# Determination of the strain along [111] under uniaxial stress at which K2SiF6 (Fm-3m) attains a specified minimum direct gap

For K2SiF6 (Fm-3m), the strain along [111] under uniaxial stress is to be found at which the minimum direct gap equals 9.657 eV within 0.006 eV. Runs are made with HSEsol in VASP 6.6.1. The crystal structures were relaxed beforehand with PBEsol. Calculations are available only at the settings -1.5, 0, +1.5 and +3 %.

The search is begun at 0 %, where 9.746 eV is found.

The value is above the target, and the direction of change is not yet known, so +3 % is tried next. It gives 9.659 eV. The target of 9.657 eV is thus reached within the tolerance, and the search ends here.